This entry records a search for the biaxial strain in the (001) plane at which LuScTa2O8 (P2) attains an effective electron mass of 1.621 mₑ to within 0.010 mₑ, using PBEsol in VASP 6.6.1. Calculations for this entry are available only at -2.25, -1.5, -0.75 and 0 %.

Starting at -0.75 %, the calculation gives 1.536 mₑ. The value is too low so far, and with a single data point the direction is not yet known. The second run, at 0 %, comes out at 1.614 mₑ. With this the result falls inside the tolerance, so no further runs are needed.